Using VASP with PBEsol, we calculate the formation energy of 11 crystals that contain vanadium one at a time until one comes within 0.0600 eV/atom of -1.8330 eV/atom.

The table below summarizes what earlier calculations give for the mean nearest-neighbour distance of each candidate.

| candidate | structure | mean nearest-neighbour distance (Å) |
|---|---|---|
| Hf3V2N5 | R-3m | 2.151 |
| VCd2BO6 | R3 | 1.682 |
| VInSe4 | P2_1/c | 2.507 |
| VFeO4 | Cmcm | 1.750 |
| Zr3VN4 | Pm-3m | 2.238 |
| VFeB8 | P2/m | 1.792 |
| V2ZnCdO7 | C2 | 1.786 |
| ZrVC2 | P4/nmm | 2.078 |
| VCdO3 | Cmmm | 1.885 |
| TaVGe2 | Pmm2 | 2.620 |
| Ti2VW2N5 | I4mm | 2.075 |

For crystals that contain vanadium, a larger mean nearest-neighbour distance has mostly gone along with a higher formation energy in earlier results. That trend guides which candidate to try.

Our first calculation, for VInSe4, yields -0.4393 eV/atom. Too high, so a smaller mean nearest-neighbour distance is called for. The next choice is VCdO3, at 1.885 Å, and it yields -1.5888 eV/atom. A linear estimate through the two most recent results gives a mean nearest-neighbour distance of about 1.753 Å. Of the candidates still available, VFeO4 lies nearest at 1.750 Å, and its result is -1.8761 eV/atom. This crystal fits the target of -1.8330 eV/atom, which ends the search.